### K2TaNbO6 (P4mm): setting the in-plane stress by biaxial strain in the (001) plane

For K2TaNbO6 (P4mm), runs with PET-MAD-S 1.6+D3(BJ) in UPET 0.3.1 search for the biaxial strain in the (001) plane that brings the in-plane stress to -5.870 GPa, within 0.600 GPa. At settings other than -1.6, -0.8, +0.8 and +1.6 %, no runs can be done.

With +1.6 % as the starting point, the value is 5.394 GPa. Next is -0.8 %, chosen because more stretching needs more tensile stress and the value so far is too high. It gives -2.840 GPa. A straight line through the last two runs reaches the target at about -1.68 %. The nearest available setting, -1.6 %, gives -5.726 GPa. The target of -5.870 GPa is met within the tolerance, and the search is complete after three runs.